## Picking one of the crystals of two elements by its density

The goal is a density of 17.66 g/cm³, within 0.50 g/cm³, among 13 crystals of two elements. The candidates are calculated one by one with PBEsol in Quantum ESPRESSO.

The following table lists the mean atomic mass of all candidates, which is already available.

```json
[
  {"candidate": "SnC (zinc blende)", "mean atomic mass (u)": 65},
  {"candidate": "Mn5Mo3 (P4/mmm)", "mean atomic mass (u)": 70},
  {"candidate": "TiPd (Pmma)", "mean atomic mass (u)": 77},
  {"candidate": "YNi5 (P6/mmm)", "mean atomic mass (u)": 64},
  {"candidate": "PtRh (I4_1/amd)", "mean atomic mass (u)": 149},
  {"candidate": "GaAu (P2_13)", "mean atomic mass (u)": 133},
  {"candidate": "Re5Mo3 (P4/mmm)", "mean atomic mass (u)": 152},
  {"candidate": "Al2O3 (R3m)", "mean atomic mass (u)": 20},
  {"candidate": "Na3Bi (P6_3/mmc)", "mean atomic mass (u)": 69},
  {"candidate": "SiGe (Pmma)", "mean atomic mass (u)": 50},
  {"candidate": "BeNi (CsCl type)", "mean atomic mass (u)": 34},
  {"candidate": "AgSn (P4/mmm)", "mean atomic mass (u)": 113},
  {"candidate": "CoSi (NiAs type)", "mean atomic mass (u)": 44}
]
```

For crystals of two elements, earlier results suggest that the mean atomic mass and the density mostly rise together, so those with a higher mean atomic mass tend to have a higher density. This guides the choice. Starting with Mn5Mo3, the density is 9.31 g/cm³. Because the result is too low, we choose PtRh next, whose mean atomic mass of 149 u is higher. Its value is 17.36 g/cm³. That matches the target of 17.66 g/cm³ closely enough, and this crystal is the one the search was after.